Matching a wanted longitudinal speed of sound among crystals of three elements

To find which of 11 crystals of three elements reaches a longitudinal speed of sound of 5.7 km/s, to within 0.2 km/s, the candidates go through SevenNet-0 calculations in SevenNet one at a time.

The table shows the mean nearest-neighbour distance for every candidate, taken from earlier calculations.

```
candidate  structure  mean nearest-neighbour distance (Å)
Al3InO6           Pc                               1.9137
ReMoO6          P4mm                               1.8220
Nb3VO8          Cmmm                               2.0278
Fe2NiPt         P3m1                               2.4863
PtIrGe2       Pmn2_1                               2.5106
NbSbO5        Cmc2_1                               1.9572
Hg2SnF6        P-31m                               2.3453
Ta2W3C5        P-6m2                               2.2227
TiNbN2         P-6m2                               2.1818
SnC2O6            C2                               1.4478
TiTaW2        P4/mmm                               2.7786
```

Earlier results for crystals of three elements show that those with a larger mean nearest-neighbour distance mostly have a lower longitudinal speed of sound. This guides the choice of the next candidate.

First up is TiNbN2, which gives 8.7 km/s.

The result is too high. Aiming lower, we pick a candidate with a larger mean nearest-neighbour distance, namely TiTaW2 with 2.7786 Å, and obtain 4.2 km/s.

A straight-line estimate from the last two runs calls for a mean nearest-neighbour distance of around 2.5797 Å. Next comes PtIrGe2, the nearest remaining candidate at 2.5106 Å, which gives 3.6 km/s.

Contrary to the rule of thumb, PtIrGe2 lands further from the target, a sign that mean nearest-neighbour distance alone does not decide the outcome. We go on. Since the result is too low, the search turns to Ta2W3C5, whose mean nearest-neighbour distance is smaller at 2.2227 Å. Its result is 5.8 km/s.

The value lies within the tolerance, which makes this crystal the answer to the search.